Search among point defects in crystals that contain niobium for a specified defect formation energy

To find which of 11 point defects in crystals that contain niobium has a defect formation energy of 5.62 eV within 0.20 eV, calculations with PBE in VASP 6.6.1 were carried out candidate by candidate.

The maximum shift of a host atom of each candidate, as known from earlier calculations, is listed in the following table.

\begin{tabular}{lrrr}
\hline
candidate & crystal structure & defect & max. shift of a host atom (Å) \\
\hline
TaNbO5 & P2\_1/m & O vacancy (site 3 of 4), cell of 27 atoms & 0.440 \\
Nb4GaSe8 & F-43m & Nb vacancy, cell of 25 atoms & 0.152 \\
TiNbRu2 & P4/mmm & Ti vacancy, cell of 31 atoms & 0.089 \\
Lu2TaNbSi4O16 & P-4m2 & O vacancy (site 1 of 4), cell of 23 atoms & 0.227 \\
Li2NbBiO6 & R3 & Li vacancy (3-fold site), cell of 39 atoms & 0.234 \\
Ta5NbN6 & Cm & N interstitial, cell of 25 atoms & 0.092 \\
Nb2AlC & P6\_3/mmc & C vacancy, cell of 31 atoms & 0.019 \\
YNbSi4 & Amm2 & Y vacancy, cell of 29 atoms & 0.219 \\
HfNbCN & P3m1 & N vacancy, cell of 35 atoms & 0.102 \\
Ti4NbN5 & C2/m & N vacancy (next to 2 Nb and 4 Ti), cell of 29 atoms & 0.078 \\
TaNbP2 & Imm2 & Nb-on-Ta antisite, −2\% biaxial strain in the (001) plane, cell of 36 atoms & 0.005 \\
\hline
\end{tabular}

Earlier results for point defects in crystals that contain niobium show that those with a larger maximum shift of a host atom mostly have a higher defect formation energy. This relation was used to guide the choice of candidates.

First, the Li vacancy in Li2NbBiO6 was calculated, yielding a defect formation energy of 5.20 eV.

As the value fell short of the target, the O vacancy in TaNbO5, whose maximum shift of a host atom is larger at 0.440 Å, was calculated next and gave 5.65 eV.

Since the result corresponds to the target of 5.62 eV, this crystal was taken as the one sought.